The Fermi velocity of CoSi2 (fluorite) is calculated at several values of pressure with PBE in FLEUR, until it reaches 7.73 ×10⁵ m/s to within 0.02 ×10⁵ m/s. The geometries come from an earlier relaxation with PBEsol. Results can only be obtained for 0, 3, 6 and 12 GPa.

A first run at 0 GPa yields 7.54 ×10⁵ m/s. A value below the target from the first run, taken at an end of the range, leaves only one direction open. Next in that direction is 6 GPa, with a result of 7.72 ×10⁵ m/s. The result is within the tolerance, and no further runs are needed.